The aim is to find the strain along [1-100] under uniaxial stress at which the uniaxial stress of ZnO (wurtzite) equals 1.394 GPa, within a tolerance of 0.200 GPa. The calculations use PBE in the unnamed plane-wave code. The set of settings at which calculations were possible is limited to -1.6, -0.8, +0.8 and +1.6 %.

At +1.6 %, the initial run yields 1.922 GPa. Given that the present result is too high, and given that more stretching needs more tensile stress, the appropriate next setting is -0.8 %. It gives -0.930 GPa.

A linear estimate from the last two runs places the target near +1.16 %. The closest setting that can be used is +0.8 %, and there the value is 0.950 GPa. No setting satisfies the requirement. The target, 1.394 GPa, falls between the results obtained with the neighbouring settings +0.8 % and +1.6 %, and neither is within the tolerance. Setting +0.8 % comes nearest, with 0.950 GPa. Interpolating linearly between the two gives approximately +1.17 %.